Searching crystals of space group I-42m for a given band gap

This section searches 14 crystals of space group I-42m for a band gap of 4.1 eV, with a tolerance of 0.2 eV. We compute the band gap of one candidate after another with PBE in VASP.

Earlier calculations give the formation energy of each candidate, as the following table lists.

| candidate | formation energy (eV/atom) |
|---|---|
| In4SbAsP2 | -0.1799 |
| Zr3GeO8 | -3.0011 |
| CaLi2GeO4 | -2.2538 |
| Zr2HfTiO8 | -3.3527 |
| Zr2HfNbO8 | -3.1617 |
| Zr2HfTiSe8 | -1.0131 |
| GaAuSe2 | -0.0607 |
| Zr2HfTiS8 | -1.2580 |
| Hf3TiO8 | -3.3984 |
| SrSn2PbO6 | -1.7983 |
| SrTi2SnO6 | -2.6915 |
| Zr3HfS8 | -1.3314 |
| Zn2InAuSe4 | -0.4910 |
| K3NbO8 | -1.4379 |

The choice of the next candidate follows a trend seen in earlier results for crystals of space group I-42m: a higher formation energy mostly comes with a smaller band gap.

We begin with K3NbO8, which gives 2.8 eV. This result is too low, so we turn to a crystal with a lower formation energy: CaLi2GeO4, whose formation energy is -2.2538 eV/atom. It gives 4.0 eV. This crystal matches the target 4.1 eV and ends the search after two runs.